### Biaxial strain in the (0001) plane as a control parameter for the Poisson's ratio of AlGaInN3 (P3m1)

Calculations at the PBEsol level with Quantum ESPRESSO 7.5 were used to find the biaxial strain in the (0001) plane for which the Poisson's ratio of AlGaInN3 (P3m1) equals 0.315 to within 0.001. Runs can be performed only at the settings -2.4, -1.6, -0.8 and 0 %, and no intermediate values are accessible.

At 0 %, a value of 0.291 was obtained.
The first run was performed at an end of the range of settings and fell short of the target. The remaining candidates therefore lay on one side only, and the calculation was repeated with -1.6 %, giving 0.307.
A linear estimate from the previous two runs suggests -2.40 %. Accordingly, -2.4 % was chosen as the nearest available setting, yielding 0.315.
This result agrees with the target within the tolerance, so that no further runs were required.